MgZnO2 (Pmc2_1): finding the strain along [100] under uniaxial stress that gives the wanted volume per atom

At what strain along [100] under uniaxial stress does MgZnO2 (Pmc2_1) get a volume per atom of 11.803 Å³, within 0.005 Å³? Calculations with PET-MAD-S 1.6 in UPET answer that. Runs were only possible at -1.6, -0.8, 0, +0.8 and +1.6 %, so the answer is limited to those points.

I began at -0.8 % and got 11.779 Å³. So far the result is too low, and stretching a crystal usually gives it more volume. That points to +0.8 %, and running it gave 11.828 Å³. From a linear estimate through the last two runs, the target should be near -0.02 %. The closest available setting, 0 %, gives 11.805 Å³. That is within tolerance of the target, so the search stops here.